Matching a chosen Fermi velocity among crystals of four elements: a worked exercise

Problem: which of 13 crystals of four elements has a Fermi velocity of 5.95 ×10⁵ m/s, within 0.20 ×10⁵ m/s? We calculate the Fermi velocity one candidate at a time, with PW91 in FLEUR MaX-R8.1. All crystal structures had been optimized with PBEsol before the calculations. The following table lists the mean atomic mass of each candidate, which is known beforehand.

<table>
<tr><th>candidate</th><th>mean atomic mass (u)</th></tr>
<tr><td>MnAlAgPt (F-43m)</td><td>96.2</td></tr>
<tr><td>GaSbAsN (Pmm2)</td><td>70.1</td></tr>
<tr><td>GaInAsN (Pmm2)</td><td>68.4</td></tr>
<tr><td>ScZrVMn (Pmmm)</td><td>60.5</td></tr>
<tr><td>AlGaAsN (Pmm2)</td><td>46.4</td></tr>
<tr><td>TiTaCN (P3m1)</td><td>63.7</td></tr>
<tr><td>TaRuWMo (F-43m)</td><td>140.5</td></tr>
<tr><td>TaRuCN (P3m1)</td><td>77.0</td></tr>
<tr><td>TaNbCN (P3m1)</td><td>75.0</td></tr>
<tr><td>MnAgPtSn (F-43m)</td><td>119.1</td></tr>
<tr><td>TiNbCN (P3m1)</td><td>41.7</td></tr>
<tr><td>TiVSiGe (Pm)</td><td>49.9</td></tr>
<tr><td>AlCoNiCu (I-4m2)</td><td>52.0</td></tr>
</table>

We can use a trend found in earlier results for crystals of four elements. In these crystals, the Fermi velocity is mostly higher where the mean atomic mass is higher. That guides our choice. We start with AlGaAsN. The calculation gives 4.56 ×10⁵ m/s. The last result lies below the target. We pick GaSbAsN, since its mean atomic mass of 70.1 u is higher. Its result is 5.62 ×10⁵ m/s. A linear estimate from the last two results suggests a mean atomic mass of about 77.5 u. Among those left, TaRuCN is nearest, at 77.0 u. Its result is 5.85 ×10⁵ m/s. That is close enough to 5.95 ×10⁵ m/s. This crystal is our answer.